A search among crystals of four elements for a given volume per atom

Calculations with rVV10 in the unnamed code are made one candidate at a time to find which of 11 crystals of four elements has a volume per atom of 25.364 Å³, within 0.600 Å³.

The mean atomic mass of each candidate is already known and is listed below.

```
candidate          mean atomic mass (u)
SnH9C3Cl (P2_1/m)                 14.23
TiVP2Te6 (C2)                     92.64
AlGaSbP (R3m)                     62.36
ZnGe2SnO4 (Pmm2)                  49.17
Si4Ge4Sn3C3 (R3m)                 56.79
Sn2Te5SeC (P3m1)                 107.38
Si2Pb2Te3Se3 (Cm)                109.03
MgZrGe2O5 (P3m1)                  37.86
Sb2As4Te8S (C2/m)                106.40
TaSi4Ge2C3 (P3m1)                 47.46
TiVMo2S8 (P-1)                    45.60
```

Among crystals of four elements, those with a higher mean atomic mass have mostly had a larger volume per atom in earlier results, and the search uses this as a guide. The first candidate is ZnGe2SnO4, with a calculated volume per atom of 16.529 Å³. The value lies below the target, so TiVP2Te6, whose mean atomic mass is higher at 92.64 u, is calculated next. It gives 29.073 Å³. This is above the target, so the next candidate has a lower mean atomic mass: AlGaSbP, with a mean atomic mass of 62.36 u. It gives 25.733 Å³. This matches the target within the tolerance, so this crystal is the one sought.